### Searching crystals of two elements for a target density

Search over 14 crystals of two elements. Target density: 1.89 g/cm³ within 0.30 g/cm³. Each candidate is a separate PBE calculation in the unnamed code. The mean atomic mass is already known for every candidate:

```json
[
  {"candidate": "Ge3P5", "structure": "R3m", "mean atomic mass (u)": 46.59},
  {"candidate": "Si5C3", "structure": "P-43m", "mean atomic mass (u)": 22.06},
  {"candidate": "MnS", "structure": "R-3m", "mean atomic mass (u)": 43.50},
  {"candidate": "Ga3Ir2", "structure": "P6/mmm", "mean atomic mass (u)": 118.72},
  {"candidate": "Nb4Si", "structure": "Pm-3m", "mean atomic mass (u)": 79.94},
  {"candidate": "Al2O5", "structure": "Pmmn", "mean atomic mass (u)": 19.14},
  {"candidate": "SiP5", "structure": "P6/mmm", "mean atomic mass (u)": 30.49},
  {"candidate": "CaB6", "structure": "Pmmm", "mean atomic mass (u)": 14.99},
  {"candidate": "AgBi", "structure": "rock salt", "mean atomic mass (u)": 158.43},
  {"candidate": "AgBi", "structure": "P4/mmm", "mean atomic mass (u)": 158.43},
  {"candidate": "Cr2Tl", "structure": "cubic Laves", "mean atomic mass (u)": 102.79},
  {"candidate": "Cu2Mo", "structure": "F-43m", "mean atomic mass (u)": 74.35},
  {"candidate": "Ti2Si3", "structure": "P4/mmm", "mean atomic mass (u)": 36.00},
  {"candidate": "Sc2Cr", "structure": "cubic Laves", "mean atomic mass (u)": 47.30}
]
```

For crystals of two elements, earlier results link mean atomic mass and density. A higher mean atomic mass mostly means a higher density. The next candidate is chosen on that basis.

1. Candidate 1 is Ga3Ir2. The calculated density is 8.28 g/cm³.
2. The value is too high, so the search moves to a lower mean atomic mass. Si5C3 has 22.06 u, and its result is 2.88 g/cm³.
3. Too high. So the next pick has a lower mean atomic mass. CaB6, with 14.99 u, gives 2.00 g/cm³.

This crystal fits. The search is complete after three runs.